Identification of a crystal with a specified electronic permittivity among crystals of three elements

The search concerns which of 15 crystals of three elements has an electronic permittivity of 5.33 to within 0.10. Candidates are evaluated one by one using PBEsol in the unnamed plane-wave code. Values of the band gap from earlier calculations are given below for all candidates.

| candidate | band gap (eV) |
|---|---|
| LaAlO3 (R-3c) | 3.9 |
| BaZrO3 (cubic perovskite) | 3.2 |
| MgZnS2 (R3m) | 2.4 |
| La3NbO7 (Cmcm) | 2.9 |
| MgGa2O4 (R3m) | 2.5 |
| SrTiO3 (I4/mcm) | 2.0 |
| ThPbBr6 (P-31c) | 3.1 |
| TiSiO4 (F-43m) | 4.1 |
| CdSbO3 (R3) | 1.3 |
| Zn2SeS (Cm) | 1.7 |
| Li2SnF6 (P321) | 5.4 |
| LiAlO2 (R3m) | 2.0 |
| HfSn3O8 (I-42m) | 1.8 |
| LuAlO3 (R-3c) | 5.1 |
| ScAlO3 (R-3c) | 4.0 |

For crystals of three elements, it is known from earlier results that the electronic permittivity is mostly lower where the band gap is larger. This relation is applied when candidates are chosen.

For LiAlO2, chosen as the starting candidate, the electronic permittivity is found to be 3.12.

The value falls short of the target, so a candidate with a smaller band gap is chosen. For CdSbO3 (1.3 eV), 6.19 is obtained.

A straight line through the last two results places the target at a band gap of about 1.5 eV. Of the remaining candidates, Zn2SeS (1.7 eV) lies closest and gives 6.63.

For Zn2SeS, the deviation from the target increases rather than decreases, which shows that the band gap is not all that matters. The search proceeds. As the result is too high, HfSn3O8 is calculated next, its band gap of 1.8 eV being larger. It yields 5.32.

This result is within the tolerance, so this crystal was identified as the one sought.